Which of 10 crystals that contain caesium reaches an effective hole mass of 1.137 mₑ, within 0.080 mₑ? To answer this, the effective hole mass is computed with PBEsol in GPAW for one candidate at a time. For each candidate, the band gap is known from previous calculations. The values are as follows.

| candidate | structure | band gap (eV) |
|---|---|---|
| CsRbPt3S4 | Cmcm | 1.435 |
| CsRbMnHgF6 | F-43m | 1.381 |
| CsScCl4 | R-3m | 2.775 |
| Cs2SnPbBr3Cl3 | Pmmm | 0.801 |
| Cs2SnPbCl6 | Fm-3m | 1.079 |
| Cs2HgS2 | Pbam | 2.229 |
| Cs2NaSbCl6 | Fm-3m | 2.962 |
| CsLuBr2Cl2 | R3m | 4.181 |
| Cs3Sb2Cl9 | P321 | 2.151 |
| CsKSe3 | Cm | 0.625 |

Earlier results for crystals that contain caesium indicate that a larger band gap mostly goes with a larger effective hole mass, and the workflow uses this to choose among the candidates. Beginning with Cs2NaSbCl6, the workflow obtains an effective hole mass of 2.060 mₑ. Since the result lies above the target, a crystal with a smaller band gap is taken next: CsRbPt3S4, at 1.435 eV, which gives 1.135 mₑ. With this value the crystal meets the requirement, and no further candidates need to be calculated.